**Searching point defects in crystals that contain silicon for a target maximum gap near the Fermi level**

Goal: among 10 point defects in crystals that contain silicon, one with a maximum gap near the Fermi level of 3.201 eV, within 0.100 eV. The maximum gap near the Fermi level is calculated per candidate with PBE in Quantum ESPRESSO 7.5. For each candidate the distance to the site's neighbours is already known from previous calculations, as shown below.

```
candidate	crystal structure	defect	mean distance to neighbours (Å)
ZrSiC2	P3m1	8.33% Nb	2.06
SiGe3O8	P2/m	6.25% N	1.89
TiSiC2	P3m1	Sc-doped, cell of 36 atoms	2.18
SiGeO4	Cc	16.7% Al	1.75
Si3N4	I-43d	Al-doped, cell of 28 atoms	1.87
Si4SnC5	P3m1	5% B	1.97
SiS2	I-42d	25% As	2.38
SiO2	P4_12_12	25% Sb	2.01
SiSnC2	P3m1	N-doped, cell of 32 atoms	2.11
Si3GeO8	P2/m	16.7% B	1.96
```

Earlier results for point defects in crystals that contain silicon show that those with a larger distance to the site's neighbours mostly have a smaller maximum gap near the Fermi level. This guides the choice of the next candidate.

Starting with SiS2 with 25% As, we get 1.286 eV.

Since the value is below the target, the next choice is Sc-doped TiSiC2, whose distance to the site's neighbours is smaller at 2.18 Å. The result is 0.731 eV.

The rule of thumb fails for Sc-doped TiSiC2, whose result moved away from the target. Since the distance to the site's neighbours is not the only factor, we keep searching. Since the value is below the target, the next choice is Al-doped Si3N4, whose distance to the site's neighbours is smaller at 1.87 Å. The result is 3.929 eV.

A straight line through the last two results puts the target at a distance to the site's neighbours of about 1.94 Å. Of those left, Si3GeO8 with 16.7% B comes nearest (1.96 Å), and it gives 3.175 eV.

This crystal is the one that was looked for, and the search ends.